For ScGe3H3O6 (R3m), we look for the pressure at which the density equals 4.0 g/cm³ within 0.1 g/cm³. Each run uses PBEsol in VASP 6.6.1. We can run the calculation only at 0, 1.5, 3 and 6 GPa.

We begin at 0 GPa and obtain 3.4 g/cm³. The value so far is too low. Since pressure raises the density, the next run moves to 1.5 GPa, which gives 3.6 g/cm³. Still short of the target after a step in the right direction, we go on to 6 GPa and obtain 4.0 g/cm³. The value falls within the tolerance, which concludes the search.